Which of 15 crystals of three elements has a band gap of 0.829 eV, within 0.100 eV? We calculate the band gap for one candidate at a time with PBE+D3(BJ) in CP2K. A relaxation with r2SCAN precedes these calculations and supplies the crystal structures. The following table gives the mean atomic mass of the candidates, known before the search.

| candidate | structure | mean atomic mass (u) |
|---|---|---|
| Ag2BiO3 | Pnn2 | 79 |
| Si11GeN16 | P1 | 22 |
| K2SnBr6 | P4/mnc | 75 |
| CsCu2Br3 | Cmcm | 83 |
| Sr3AlAs3 | Cmce | 74 |
| Zn3SeS2 | P3m1 | 57 |
| GaAlN2 | P-4m2 | 31 |
| GaAgSe2 | I-42d | 84 |
| MgCd2Te3 | Imm2 | 105 |
| Al3SbAs2 | I-4m2 | 59 |
| ZnHgSe2 | P3m1 | 106 |
| K5LiS3 | P-62m | 33 |
| K5NaS3 | P-62m | 35 |
| RbLiSe | P4/nmm | 57 |
| Al2InSb3 | Imm2 | 89 |

For crystals of three elements, earlier results indicate that the mean atomic mass and the band gap mostly move in opposite directions. The search therefore picks candidates by their mean atomic mass.

1. First, we calculate Al3SbAs2 and obtain 1.244 eV.
2. The result lies above the target. We move to a higher mean atomic mass and take Sr3AlAs3 (74 u), which yields 0.960 eV.
3. To bring the result down toward the target, we choose a higher mean atomic mass: Ag2BiO3 with 79 u, giving 0.806 eV.

This crystal is the one the search looks for, so the search ends here.